We want to find the biaxial strain in the (0001) plane at which LaFe2BiO6 (R3) has a mean nearest-neighbour distance of 2.078 Å, give or take 0.002 Å. The runs use PET-OMat-S in UPET 0.3.1. Calculations are possible at -1.6, -0.8, 0, +0.8 and +1.6 %, and at no other settings.

Our first setting is 0 %, which gives 2.083 Å. Running -1.6 % next gives 2.067 Å. This setting was chosen because the value was too high and stretching a crystal usually moves its atoms apart. A linear estimate from the last two runs suggests -0.50 %. The nearest setting on offer is -0.8 %, and it gives 2.075 Å. The closest result is 2.075 Å, from -0.8 %, but it is still outside the tolerance. The target 2.078 Å lies between the results for the neighbouring settings -0.8 % and 0 %, and a linear estimate places it at about -0.50 %.